Calculations with PBEsol in the unnamed plane-wave code were made, one candidate at a time, to find which of 10 crystals of space group P6_3/mmc had a Debye temperature of 214.92 K within 20.00 K. For each candidate the volume per atom was known from earlier calculations, as listed in the following table.

| candidate | volume per atom (Å³) |
|---|---|
| TiAg3 | 16.65 |
| Zr2TiN | 16.34 |
| CaLi2 | 27.15 |
| Rb3Cr2Cl9 | 26.31 |
| Rb3W2Cl9 | 26.80 |
| Ti3GaC2 | 12.22 |
| La | 33.89 |
| Nb3AlC2 | 13.20 |
| Ti2AlB | 14.72 |
| Rb3Mo2Cl9 | 26.96 |

For crystals of space group P6_3/mmc, a larger volume per atom had mostly gone with a lower Debye temperature in earlier results, and this was used to decide which candidate to try.

For TiAg3, the first candidate, the Debye temperature came out as 262.64 K. The value was above the target. A larger volume per atom was needed, and Rb3W2Cl9, at 26.80 Å³, gave 148.07 K. Being too low, the result pointed to a smaller volume per atom. Rb3Cr2Cl9 (26.31 Å³) was calculated next and gave 163.17 K. Search stopped after three runs. The results and the guiding rule placed the volume per atom of the wanted crystal between 16.65 Å³ and 26.31 Å³. No candidate left untried had a volume per atom in that interval. Closest result: TiAg3, with 262.64 K.